Target: a band gap of 1.31 eV, within 0.05 eV. Candidates: 11 crystals that contain arsenic. Method: LDA in FLEUR, one candidate at a time. Before these calculations, all structures had been relaxed with PBEsol. The table lists the mean atomic mass of each candidate. These values are already known.

| candidate | mean atomic mass (u) |
|---|---|
| Al2GaSb2As (P3m1) | 73.7 |
| Al2AsP (P-4m2) | 40.0 |
| NaSn2As2 (R-3m) | 82.1 |
| CaMgAsI (Pmm2) | 66.6 |
| In2AsP (P-4m2) | 83.9 |
| AlIn2AsN2 (I-4m2) | 59.9 |
| LiMgAs (half-Heusler) | 35.4 |
| Ca2AsI (R-3m) | 70.5 |
| In6As4PN (Pmm2) | 86.1 |
| Mg3AsP (Cmme) | 35.8 |
| MgSiAs2 (I-42d) | 50.6 |

The choice follows a trend seen in earlier results for crystals that contain arsenic. When the mean atomic mass is higher, the band gap is mostly smaller.

Candidate 1 is Al2GaSb2As, with a result of 0.00 eV. The result is below the target. Next is Mg3AsP, whose mean atomic mass is lower, at 35.8 u. It gives 0.45 eV. Below the target, so we move to a lower mean atomic mass. LiMgAs has 35.4 u and gives 1.29 eV. This crystal meets the target of 1.31 eV. The search ends here.